# Adjusting biaxial strain in the (001) plane to reach a target density for Pd3Sn (Cu3Au type)

Goal: a density of 11.43 g/cm³ for Pd3Sn (Cu3Au type), within 0.02 g/cm³, by adjusting the biaxial strain in the (001) plane. All runs use HSE06 in the unnamed code. Runs are possible at -3, -2, -1 and 0 %, and at no settings outside this list.

The first run, at 0 %, gives 11.36 g/cm³.

At this point the result was too low. It is known that stretching a crystal usually lowers its density, so the next run used -2 % and gave 11.60 g/cm³.

Drawing a straight line through the last two points, I expect the target at about -0.6 %. The run at -1 %, the nearest setting, gives 11.44 g/cm³.

This result is close enough to the target of 11.43 g/cm³, and I end the search after three runs.